Using GPAW 26.7.0 with PBE, we screen 8 films with (100) faces that contain germanium one by one for a work function of 4.135 eV within 0.040 eV.

Previously calculated mean nearest-neighbour distances of the candidates are given below.

```
candidate        crystal structure    film  mean nearest-neighbour distance (Å)
SrSc2HfGe2(100)               I4mm   8.5 Å                               2.8209
Co3PdGe4(100)                 C2/m  17.3 Å                               2.4110
ZrPtGe2(100)                Pmn2_1   6.2 Å                               2.6563
ZrNiGe2(100)                Pmn2_1   5.9 Å                               2.5273
HfTiSi2Ge2(100)                 C2   4.4 Å                               2.5548
TiVGe2(100)                   Immm   3.6 Å                               2.5322
TaWSi2Ge2(100)                C2/m  16.4 Å                               2.6578
CoCuGe2(100)                Pmn2_1   3.5 Å                               2.3900
```

Guided by earlier results, in which films with (100) faces that contain germanium with a larger mean nearest-neighbour distance mostly show a smaller work function, the search proceeds accordingly.

SrSc2HfGe2(100) is tried first, with a work function of 2.604 eV.

Too low. A smaller mean nearest-neighbour distance is needed, so ZrNiGe2(100) (mean nearest-neighbour distance 2.5273 Å) is calculated, giving 4.154 eV.

This crystal meets the target of 4.135 eV, ending the search after two runs.